Search among crystals that contain zinc for a specified band gap

Using CP2K 2026.2 with PBE+D3, the band gap is calculated for candidates from 16 crystals that contain zinc, one at a time, until one reaches 1.50 eV within 0.20 eV.

Earlier calculations give the following values of mean nearest-neighbour distance for the candidates.

| candidate | mean nearest-neighbour distance (Å) |
|---|---|
| MgZn5O6 (Cm) | 1.9930 |
| Zn4CdTeS4 (R3m) | 2.3979 |
| MgZn2O3 (P3m1) | 1.9973 |
| ZnCdC2O6 (R-3) | 1.4883 |
| Ba3Zn3As2TeO14 (P321) | 1.9428 |
| Zn3CdTe4 (P-43m) | 2.6869 |
| CaZn2 (Imma) | 2.7636 |
| Zn2Cd2SeS3 (Amm2) | 2.4178 |
| Zn5HgS6 (P3m1) | 2.3474 |
| Zn3CdHg2Se6 (Cm) | 2.5208 |
| Zn5SnS6 (P3m1) | 2.3657 |
| Li4ZnCdCl8 (F-43m) | 2.4262 |
| Cu2ZnSnSe4 (I-42m) | 2.4460 |
| CaZnSn2O4 (I4mm) | 2.1105 |
| Zn4Te3Se (P-4m2) | 2.5905 |
| ZnCl2 (I-42d) | 2.2953 |

The choice is guided by earlier results for crystals that contain zinc, in which a larger mean nearest-neighbour distance usually accompanies a smaller band gap.

Starting with ZnCdC2O6 gives a band gap of 3.14 eV. The result lies above the target. The next choice, Ba3Zn3As2TeO14, has a larger mean nearest-neighbour distance of 1.9428 Å and gives 2.06 eV. Drawing a straight line through the two latest results gives a mean nearest-neighbour distance of about 2.1785 Å. CaZnSn2O4, with 2.1105 Å, is the nearest of those remaining and gives 1.57 eV. The result is within tolerance of the target, which identifies this as the crystal sought.